The task is to find the share of P replaced by As at which Mg2GeSnP4 (I-4) has a bulk modulus of 56.4 GPa, to within 0.5 GPa, using calculations with PBEsol in the unnamed plane-wave code. For this task, the runs have been set up at 0, 25, 50, 75 and 100 % and at no other settings.

A first run at 100 % gives a value of 53.7 GPa. Run one took an extreme setting and fell short. Settings on one side are all that is left. Trying 50 % gives 58.6 GPa. If we draw a straight line through the two most recent results, it meets the target near 72 %. We therefore run at 75 %, the closest setting we can use, and get 56.1 GPa. Since the value now falls within the tolerance, no further runs are needed, and the search finishes after three runs.